The question is at which pressure the volume per atom of ZnSbAsO (P4/nmm) reaches 17.4 Å³, within 0.1 Å³. Calculations with SevenNet-0 in SevenNet provide the answer. Only the settings 0, 3, 6 and 12 GPa can be examined, as the runs are restricted to these values.

A first run at 0 GPa produces 18.0 Å³.

Because pressure lowers the volume per atom, a result that is too high points to the side of the range where 3 GPa lies, and the run at that setting gave 17.4 Å³.

This is close enough to the target of 17.4 Å³, and the search ended after two runs.